Which of 11 crystals that contain zinc has a mean nearest-neighbour distance of 2.188 Å, within 0.020 Å, was determined by calculating the mean nearest-neighbour distance of the candidates one by one with SevenNet-l3i5 in SevenNet 0.13.0.

Values of the mean atomic mass, available for all candidates beforehand, are collected below.

```json
[
  {"candidate": "ZnGeAs2", "structure": "Ama2", "mean atomic mass (u)": 72},
  {"candidate": "Zn5HgSe6", "structure": "Pm", "mean atomic mass (u)": 83},
  {"candidate": "Zn2PCl", "structure": "P-6m2", "mean atomic mass (u)": 49},
  {"candidate": "MgZn2O3", "structure": "C2", "mean atomic mass (u)": 34},
  {"candidate": "Mg2Zn5SeS6", "structure": "R3m", "mean atomic mass (u)": 46},
  {"candidate": "Zn3CuO4", "structure": "Pm-3m", "mean atomic mass (u)": 40},
  {"candidate": "Mg5Zn2O7", "structure": "I4/mmm", "mean atomic mass (u)": 26},
  {"candidate": "MgZn3Ge4O12", "structure": "C2", "mean atomic mass (u)": 35},
  {"candidate": "SrZn2CO", "structure": "P3m1", "mean atomic mass (u)": 49},
  {"candidate": "La2ZnO4", "structure": "Cmce", "mean atomic mass (u)": 58},
  {"candidate": "ZnCdTe2", "structure": "P3m1", "mean atomic mass (u)": 108}
]
```

For crystals that contain zinc, earlier results indicate that the mean nearest-neighbour distance is mostly larger when the mean atomic mass is higher. This relation was applied in selecting the candidates.

A value of 1.815 Å was obtained for the first candidate, MgZn3Ge4O12.

This result is too low, so a crystal with a higher mean atomic mass was chosen next: ZnGeAs2, whose mean atomic mass is 72 u. It gave 2.460 Å.

A straight line through the last two results put the target at a mean atomic mass of about 56 u. Of the candidates left, La2ZnO4 came nearest, at 58 u, and gave 2.178 Å.

Since this result lies within the tolerance, the search was concluded with this crystal.